I sought the strain along [0001] under uniaxial stress at which the density of Y3InN4 (R-3m) comes to 6.38 g/cm³ with a tolerance of 0.01 g/cm³, running SevenNet-l3i5 calculations in SevenNet at several settings. The available data are limited to the settings -2.4, -1.6, -0.8 and 0 %.

The first run, at -0.8 %, gives 6.35 g/cm³.

The search has so far produced a value that is too low. As stretching a crystal usually lowers its density, the setting to try next is -1.6 %. Its result is 6.38 g/cm³. That is close enough to 6.38 g/cm³, and the search is complete.